The density of MgZn2O3 (Cmc2_1) depends on the biaxial strain in the (010) plane. We look for the setting that gives 4.580 g/cm³, within 0.009 g/cm³. Each run uses PBE in VASP 6.6.1. Our data set gives results at -2, -1, 0, +1 and +2 % only.

We start at 0 %. The result is 4.561 g/cm³. Here stretching a crystal usually lowers its density. Our result is too low, so -1 % is the sensible next step. It yields 4.606 g/cm³. We find no suitable setting. The target of 4.580 g/cm³ falls between the results for the neighbouring settings -1 % and 0 %. Both lie outside the tolerance. Of the two, 0 % comes closest with 4.561 g/cm³. Interpolating in a straight line, we estimate the target at about -0.4 %.